Search over pressure for InBr (Cmcm). Target minimum direct gap: 1.08 eV ± 0.02 eV. Method r2SCAN, program GPAW. The available settings are 0, 1.5, 3 and 4.5 GPa, and no others can be run.

Run 1: 1.5 GPa, result 1.34 eV.

Above target. One run does not show which way to go, so 4.5 GPa is tried next: 1.01 eV.

Next setting 3 GPa, between 1.5 GPa and 4.5 GPa. Result: 1.13 eV.

Between 3 GPa and 4.5 GPa there is no further setting, and neither hits 1.08 eV within tolerance. Best result: 3 GPa, at 1.13 eV. Interpolating linearly between the two gives about 3.6 GPa for the target.